The search concerns MnCo4Ni3 (P-4m2): which biaxial strain in the (100) plane gives a strain normal to the plane of -0.8 %, within 0.2 %? It is carried out with MEAM in LAMMPS. Runs are restricted to the settings -1.6, -0.8, +0.8 and +1.6 %.

First, -0.8 % is tried, giving 0.9 %.

The value so far is too high. Since a crystal that is stretched in a plane usually gets thinner across it, +0.8 % was run next. It gave -0.9 %. The target of -0.8 % is met within the tolerance. The search is complete after two runs.